The aim is to identify the biaxial strain in the (001) plane for which the density of Y3Si6N11 (P4bm) equals 4.230 g/cm³ to within 0.010 g/cm³. This is addressed by calculations with VASP at the r2SCAN level. The set of settings for which runs are possible is limited to -1.5, 0, +1.5 and +3 %.

The first calculation, at +3 %, gives 3.925 g/cm³.

Because stretching a crystal usually lowers its density, and the current value is too low, the search was moved to 0 %. There, 4.120 g/cm³ was obtained.

The last two runs define a straight line that meets the target near -1.7 %. The closest setting that can be used is -1.5 %, which gives 4.225 g/cm³.

This is within the tolerance of the target, 4.230 g/cm³, and the search was ended after three runs.

All runs described above are listed in the following table in the order in which they were performed.

```
strain (%),density (g/cm³)
3,3.925
0,4.120
-1.5,4.225
```